**Biaxial strain in its plane as a control on the band gap of Mo2SeS3 (single layer)**

Using PBEsol in GPAW, we look for the biaxial strain in its plane that brings the band gap of Mo2SeS3 (single layer) to 1.729 eV, within 0.006 eV. We treat the settings as a discrete list: -1, -0.5, 0, +0.5 and +1 %. A run at any value outside this list is not possible.

The first run, at 0 %, gives 1.711 eV. We fall short of the target, but one point does not tell us which way to move. A second run at -1 % gives 1.748 eV. A straight line through the last two runs reaches the target at about -0.49 %. The nearest available setting is -0.5 %, which gives 1.743 eV. The search ends without a match. Between the neighbouring settings -0.5 % and 0 % the result crosses 1.729 eV, yet both miss the tolerance. -0.5 % gives the nearest value, 1.743 eV, and the crossing lies at about -0.28 % by linear interpolation.